To find out which pressure brought the lattice parameter a of CaZn2Sb2 (P-3m1) to 4.4018 Å (within 0.0020 Å), I did a series of calculations in UPET with PET-OMAD-S. The calculations could only be run at 0, 0.5, 1, 1.5 and 2 GPa.

The starting point was 0 GPa, and the run there gave 4.4073 Å. The result so far was too high, and pressure usually shortens the lattice parameters. That pointed to 0.5 GPa as the next setting, which gave 4.3949 Å. Neither 0 GPa nor 0.5 GPa gave a result within the tolerance, although these two neighbouring settings straddled 4.4018 Å. Interpolating linearly between them gave about 0.22 GPa. Of the two, 0 GPa came closest with 4.4073 Å.